Aim of this series: the biaxial strain in the (100) plane giving CrAgO2 (C2/m) a density of 7.12 g/cm³ within 0.01 g/cm³, found from runs with PBEsol in VASP 6.6.1. Runs were possible only at -3, -2, -1 and 0 %.

First run at 0 %: 6.91 g/cm³. So far the result was too low. It is known that stretching a crystal usually lowers its density. On that basis -2 % was chosen next. It gave 7.05 g/cm³. A linear estimate placed the target at about -3.0 %. The run was made at -3 % instead, as the nearest possible setting, and gave 7.12 g/cm³. The result lay within the tolerance, so the search stopped there.

The table below records every run, in the order in which it was carried out.

| strain (%) | density (g/cm³) |
|---|---|
| 0 | 6.91 |
| -2 | 7.05 |
| -3 | 7.12 |